We search 16 tin-doped crystals for a substitution energy of 6.3 eV within 0.3 eV. The substitution energy of each candidate is calculated separately with PBE in VASP. Earlier calculations provide the distance to the site's neighbours for every candidate. The following table collects these values.

```
candidate,crystal structure,defect,mean distance to neighbours (Å)
InAuSb2,R3m,"Sn-doped, cell of 28 atoms",2.8583
B2TeS2,I4_1md,"Sn-doped, cell of 30 atoms",2.6319
VCo2Si6,P-3m1,"Sn-doped, cell of 36 atoms",2.7000
ZrTi2N3,I4/mmm,"Sn-doped, cell of 30 atoms",2.2334
GaInO3,R32,"Sn-doped, cell of 40 atoms",2.1328
Sc3In2N5,C2/m,"Sn-doped, cell of 30 atoms",2.2697
Nb,bcc,"Sn-doped, cell of 32 atoms",2.9245
Ti3CN2,P-3m1,"Sn-doped, cell of 24 atoms",2.1708
GaIn3O6,R3,"Sn-doped, cell of 40 atoms",2.1469
AlGa3As2N2,P3m1,"Sn-doped, cell of 32 atoms",2.1421
HfO2,P4_2/nmc,"Sn-doped, cell of 24 atoms",2.0271
Ta,bcc,"Sn-doped, cell of 32 atoms",2.9432
VCu3S4,P-43m,"Sn-doped, cell of 32 atoms",2.4194
Ge3N4,I-43d,"Sn-doped, cell of 28 atoms",2.0399
Ga2InBP4,P3m1,"Sn-doped, cell of 32 atoms",2.4968
AlInSbP,P3m1,"Sn-doped, cell of 36 atoms",2.7318
```

The choice of candidates is guided by earlier results for tin-doped crystals. In these, the substitution energy is mostly lower when the distance to the site's neighbours is larger.

Starting with Sn-doped InAuSb2, the result is -0.3 eV. Too low a result calls for a smaller distance to the site's neighbours. The candidate Sn-doped HfO2, at 2.0271 Å, gives 6.1 eV. This crystal is the one that was sought. Its value matches the target of 6.3 eV within the tolerance.